Looking for the strain along [0001] under uniaxial stress that puts the volume per atom of Al2Ga3As4P (R3m) at 23.371 Å³ to within 0.030 Å³, using PBE calculations in VASP 6.6.1. The available settings are limited to -2, -1, 0, +1 and +2 %, and the answer must be sought among these.

The first run, at 0 %, gives 23.070 Å³. With the value too low and knowing that stretching a crystal usually gives it more volume, we step over to +1 %. That run gives 23.219 Å³. The linear estimate says about +2.0 %. We ran the nearest available setting, +2 %, and got 23.372 Å³. That is within the tolerance, so the search stops here after three runs.